The aim was to find the share of Sb replaced by As at which the effective hole mass of Al8In2Sb5P5 (Cm) reached 0.426 mₑ, within 0.006 mₑ. This was determined by calculations with r2SCAN in VASP. The calculations were restricted to 20, 60, 80 and 100 %, and no other settings were available.

A first calculation was carried out at 80 % and gave 0.366 mₑ.

This was lower than the target. A single result did not show in which direction to move, so the calculation was repeated at 20 %, which gave 0.299 mₑ.

The change had been in the wrong direction, so a run at 100 %, on the other side, followed and gave 0.424 mₑ.

This value satisfied the tolerance set for the target, and the search finished after three runs in total.